We seek the pressure at which Fe4Te3S (I4mm) has a density of 7.5 g/cm³. A deviation of 0.1 g/cm³ is accepted. The density is calculated with PBE+D3(BJ), using VASP 6.6.1. Only the settings 0, 3, 6 and 12 GPa can be computed. Values between them are not available.

The search starts at 0 GPa, which gives 6.9 g/cm³.
So far the result is too low. It is known that pressure raises the density. The search therefore moves to 6 GPa. The value there is 7.5 g/cm³.
The result is close enough to 7.5 g/cm³. The search is complete after two runs.